### Adjustment of biaxial strain in the (11-20) plane to set the minimum direct gap of Sr3ZrTi2O9 (P-3m1)

The biaxial strain in the (11-20) plane is sought at which Sr3ZrTi2O9 (P-3m1) has a minimum direct gap of 4.710 eV, with a tolerance of 0.004 eV. Calculations with GLLB-SC in GPAW decide the question. Before the calculations reported here, each structure was relaxed using PBEsol. Calculations are available only at the following settings: -1.5, -0.75, 0, +0.75 and +1.5 %.

At -0.75 % the calculation yields 4.702 eV.

The value is below the target. To find which way the setting must move, a second run is made at +0.75 %, which gives 4.631 eV.

The last step having gone the wrong way, the next run is placed on the other side, at -1.5 %, where the result is 4.712 eV.

With this result the target of 4.710 eV is reached within the tolerance, and the search stops.

Linear interpolation between the runs places the exact value of 4.710 eV at about -1.350 %.